## Worked example: searching films with (110) faces for a given ionisation energy

Suppose an ionisation energy of 5.193 eV is required, within 0.100 eV. Which of 14 films with (110) faces provides it? We calculate candidates one at a time, using VASP 6.6.1 with PW91. Before these calculations, all structures were relaxed with a different method, PBEsol.

For each candidate, the band gap from earlier calculations is listed here.

| candidate | crystal structure | film | band gap (eV) |
|---|---|---|---|
| HfSiO4(110) | I4_1/amd | 9.3 Å | 4.527 |
| InAs(110) | zinc blende | 15.1 Å | 0.491 |
| Al5Ga2N7(110) | – | 11 Å, Ga at the surface | 2.447 |
| TiTaO4(110) | I4_1md | 9.5 Å | 0.169 |
| Sc2Al5N7(110) | – | 11 Å, Sc at the surface | 1.563 |
| Ba2AgSb(110) | Heusler | 11.6 Å | 0.147 |
| MgS(110) | rock salt | 7.3 Å | 1.843 |
| Al5B2N7(110) | – | 11 Å, B at the surface | 1.301 |
| SiGe(110) | zinc blende | 3.9 Å, H-capped | 2.174 |
| ZrSiO4(110) | F-43m | 11.7 Å | 1.049 |
| CuBr(110) | zinc blende | 15.8 Å | 0.942 |
| SrTe(110) | rock salt | 11.7 Å | 1.392 |
| InAlN2(110) | I-42d | 5.0 Å | 0.733 |
| AlN(110) | – | 11 Å, Al at the surface | 2.597 |

To guide the choice, we use a trend from earlier results for films with (110) faces: those with a larger band gap mostly have a higher ionisation energy.

To start, we take ZrSiO4(110), which gives 5.582 eV. To bring the value down, InAlN2(110) is calculated (band gap 0.733 eV, smaller): 5.062 eV. Drawing a straight line through the last two points suggests a band gap of roughly 0.813 eV. We take CuBr(110), with 0.942 eV, and obtain 5.146 eV. That result matches the target of 5.193 eV, and the search stops after three runs.